## Screening crystals that contain cadmium for one particular band gap

Among 10 crystals that contain cadmium, we look for a band gap of 1.947 eV, within 0.060 eV. Calculations with HSE06 in PySCF handle one candidate at a time. Before these calculations, the structures had already been relaxed with PBEsol. Each candidate comes with a known mean atomic mass:

\begin{tabular}{lrr}
\hline
candidate & structure & mean atomic mass (u) \\
\hline
Cd4TeS3 & P-43m & 84.18 \\
CdZnS2 & P3m1 & 60.48 \\
CdHgTeSe & P3m1 & 129.89 \\
Cd3PbTe4 & Amm2 & 131.85 \\
ZnCdHgSe3 & P3m1 & 102.55 \\
CdS & NiAs type & 72.23 \\
Cd2HgSe3 & I-4m2 & 110.39 \\
Cd2TeSe & P-4m2 & 107.85 \\
CdHg2PbSe4 & P3m1 & 129.58 \\
CdHgSeS & P3m1 & 106.01 \\
\hline
\end{tabular}

Earlier results for crystals that contain cadmium show a pattern. Those with a higher mean atomic mass mostly have a smaller band gap. That helps steer the search. Starting with CdHg2PbSe4, we get 0.754 eV. This is below the target. A candidate with a lower mean atomic mass should help, and Cd4TeS3 has one, at 84.18 u. Its result is 1.440 eV. The result is too low. The next pick is CdZnS2, with a lower mean atomic mass of 60.48 u. It returns 2.280 eV. A straight line through the last two results puts the target at a mean atomic mass of about 69.88 u. Of the candidates left, CdS (NiAs type) comes nearest, at 72.23 u. It gives 1.442 eV. Here the search comes to an end. The results and the guiding rule suggest that the mean atomic mass of the wanted crystal lies between 60.48 u and 72.23 u. Every untried candidate lies outside that range. The best result, 2.280 eV, belonged to CdZnS2. That closes the search after four runs.